Crystals that contain gallium screened for bulk modulus

The task is to find, among 14 crystals that contain gallium, one with a bulk modulus of 145.1 GPa, within 5.0 GPa. Candidates are calculated one by one with PET-MAD-S 1.6+D3(BJ) in UPET 0.3.1. Below are the candidates with their mean nearest-neighbour distance, taken from earlier calculations.

| candidate | structure | mean nearest-neighbour distance (Å) |
|---|---|---|
| GaIn3Te4 | Pm | 2.73 |
| GaBPN | P3m1 | 1.77 |
| GaP | wurtzite | 2.35 |
| AlGa3In4Sb8 | I-4m2 | 2.70 |
| Al2Ga3Sb3As2 | Imm2 | 2.52 |
| GaInSe2 | P-3m1 | 2.56 |
| AlGa3In3P7 | R3m | 2.39 |
| GaIn4N5 | R3m | 2.09 |
| Y4AlGa3N8 | Pm | 2.01 |
| Al4GaAs5 | Imm2 | 2.45 |
| GaIn4As5 | Imm2 | 2.56 |
| Al2Ga8Sb6As3P | P1 | 2.51 |
| GaAlAs2 | P3m1 | 2.44 |
| AlGa3In2As3P3 | P1 | 2.41 |

Earlier results for crystals that contain gallium show that a larger mean nearest-neighbour distance mostly goes with a lower bulk modulus. This guides the choice among these candidates. The first candidate is GaP. Its bulk modulus comes out at 82.8 GPa. The result is below the target, so we pick a crystal with a smaller mean nearest-neighbour distance. This is GaIn4N5, with 2.09 Å. It yields 148.4 GPa. This crystal meets the target. No further candidates are needed.